Target: a lattice parameter c of 21.938 Å for GePb3C2 (P3m1), with a tolerance of 0.010 Å. The setting to vary is the pressure, and the calculations use PBEsol in Quantum ESPRESSO. Only the settings 0, 1, 2 and 3 GPa are available, so the search is limited to these values.

The first run, at 2 GPa, gives 22.023 Å. The current value is too high. From physics, pressure usually shortens the lattice parameters. That points us to 3 GPa, and the run gives 21.944 Å. This meets the target of 21.938 Å within the tolerance. The search is complete.